The task is to find the biaxial strain in the (001) plane that brings the in-plane stress of MgZn2O3 (C2/m) to −5.06 GPa within 0.50 GPa. I use MACE-MPA-0 in MACE 0.3.16 for each run. Only the following settings can be computed: -1.5, -0.75, +0.75 and +1.5 %.

The first run, at −0.75 %, gives −2.55 GPa.

The result is too high. I know that more stretching needs more tensile stress, so the next setting is −1.5 %. It gives −5.22 GPa.

That is close enough to the target of −5.06 GPa, and I stop.